Matching a target density in KIn9Co2 (P6/mmm) by varying the pressure

The density of KIn9Co2 (P6/mmm) is to be brought to 6.823 g/cm³, within 0.010 g/cm³. The required pressure is found by runs with PBE, done in VASP. No settings other than 0, 0.5, 1 and 2 GPa can be used for the runs.

The first run is made at 0 GPa. It gives 6.758 g/cm³.
0.5 GPa is chosen next. The reason is that the current value is too low and pressure raises the density. The run at 0.5 GPa gives 6.827 g/cm³.
The tolerance is met, so no further runs are needed.
For exactly 6.823 g/cm³, about 0.471 GPa would be needed. This is found by interpolation between the runs.